12 crystals of space group Pmma are candidates. Target density: 9.10 g/cm³, within 0.30 g/cm³. Each is calculated in turn with MACE-MPA-0 in MACE 0.3.16.

Mean atomic mass is known for all candidates and listed here:

<table>
<tr><th>candidate</th><th>mean atomic mass (u)</th></tr>
<tr><td>VWB4</td><td>46.3</td></tr>
<tr><td>VMoN2</td><td>43.7</td></tr>
<tr><td>TiSnO4</td><td>38.4</td></tr>
<tr><td>TiFeH2</td><td>26.4</td></tr>
<tr><td>AgMo</td><td>101.9</td></tr>
<tr><td>ZrSnO4</td><td>45.7</td></tr>
<tr><td>LaHfNO2</td><td>72.7</td></tr>
<tr><td>SiGe</td><td>50.4</td></tr>
<tr><td>TaAl2Co3</td><td>68.6</td></tr>
<tr><td>TaNbN2</td><td>75.5</td></tr>
<tr><td>Sr2SO</td><td>55.8</td></tr>
<tr><td>HfSnO4</td><td>60.2</td></tr>
</table>

The choice is guided by earlier results for crystals of space group Pmma: where the mean atomic mass is higher, the density is mostly higher.

Run 1 is Sr2SO, with density at 4.12 g/cm³. The result is too low, so AgMo follows, its mean atomic mass higher at 101.9 u. Result 10.19 g/cm³. The result is too high, so TaNbN2 follows, its mean atomic mass lower at 75.5 u. Result 11.57 g/cm³. Against the rule of thumb, TaNbN2 lies further from the target. Mean atomic mass is not the whole story. Continuing. To bring the result down, HfSnO4 was tried, having a lower mean atomic mass of 60.2 u. It gives 4.79 g/cm³. Linear estimate from the last two results: mean atomic mass about 69.9 u. Closest remaining is TaAl2Co3, at 68.6 u, giving 9.02 g/cm³. This crystal meets the target of 9.10 g/cm³ within tolerance. Search ends.